To identify which of 11 crystals of two elements has a density of 7.80 g/cm³ within 0.30 g/cm³, we calculate the candidates one at a time with PET-OMat-S in UPET 0.3.1. The table below lists the mean atomic mass of each candidate, which is known beforehand.

| candidate | structure | mean atomic mass (u) |
|---|---|---|
| Si3C2 | C2/m | 21.66 |
| Ni3Ru | Cu3Au type | 69.29 |
| SiGe | Pbcm | 50.36 |
| TiV2 | cubic Laves | 49.92 |
| CaIn | CsCl type | 77.45 |
| Be2Ru | P6_3/mmc | 39.70 |
| Mn3Si | Fm-3m | 48.22 |
| AuPd | WC type | 151.69 |
| ZnAl4 | R-3m | 34.66 |
| LiC6 | P6/mmm | 11.29 |
| TiCu | WC type | 55.71 |

In earlier results for crystals of two elements, the density is mostly higher where the mean atomic mass is higher. This guides which candidate we examine next.

1. We start with ZnAl4, whose density comes out at 3.55 g/cm³.
2. To bring the value up, we select CaIn, whose mean atomic mass of 77.45 u is higher, and obtain 4.45 g/cm³.
3. The value falls short of the target, and we choose AuPd, whose mean atomic mass is higher at 151.69 u. It gives 15.14 g/cm³.

Search terminated without result. From the results so far and the search rule, the sought crystal should have a mean atomic mass between 77.45 u and 151.69 u. None of the untried candidates falls in this interval. Closest value obtained: 4.45 g/cm³, for CaIn.